### Finding a crystal with a chosen transverse speed of sound among crystals of space group R-3m that contain tellurium

We calculate the transverse speed of sound of 11 crystals of space group R-3m that contain tellurium one by one with PBEsol in Quantum ESPRESSO 7.5 until one reaches 1.99 km/s within 0.01 km/s.

For each candidate, the volume per atom is already known from earlier calculations:

```
candidate  volume per atom (Å³)
RbYTe2                   35.925
CsYTe2                   37.748
Mg2TeSe                  22.909
SnPbTe2                  32.113
KLaTe2                   37.547
LiSbTe2                  27.347
KYTe2                    34.157
SrMgTe2                  30.636
LiYTe2                   27.431
YTlTe2                   32.853
KScTe2                   31.222
```

The choice follows a trend from earlier results for crystals of space group R-3m that contain tellurium: where the volume per atom is larger, the transverse speed of sound is mostly lower.

Our first calculation, for RbYTe2, gives a transverse speed of sound of 1.90 km/s.

To bring the result up, we take a crystal with a smaller volume per atom, namely KYTe2 at 34.157 Å³. Its result is 2.00 km/s.

The value lies within the tolerance, so this is the crystal in question and no further candidates need checking.